Goal: a volume per atom of 28.14 Å³ ± 0.05 Å³ for GaSb (zinc blende), by varying the pressure. Calculations: PBEsol, Quantum ESPRESSO 7.5. The calculations can be run at 0, 0.5, 1 and 2 GPa and at no other setting.

At 0 GPa: 28.49 Å³. Pressure lowers the volume per atom. With the value too high, the search moves to 1 GPa, which gives 27.96 Å³. A linear estimate puts the target at about 0.66 GPa, so 0.5 GPa is next and gives 28.16 Å³. This lies within the tolerance. Done after three runs.